## Finding the share of Ga replaced by Al that gives GaInSeS (Pm) a chosen lattice parameter a

Using PBE+D3(BJ) in GPAW, we look for the share of Ga replaced by Al that gives GaInSeS (Pm) a lattice parameter a of 6.5672 Å, within 0.0020 Å. We are restricted to the settings 0, 25, 50, 75 and 100 %, since these are the only ones for which calculations can be run.

At 0 %, the starting point, the result is 6.6113 Å. A value that is too high at the very edge of the range leaves only one side to search. Of the settings on that side, 25 % comes next. It gives 6.6021 Å. Continuing in the same direction to 75 %, since the last step fell short, we find 6.5812 Å. The step was in the right direction but too short. A run further on, at 100 %, gives 6.5675 Å. With this result inside the tolerance, the search is complete. It took four runs.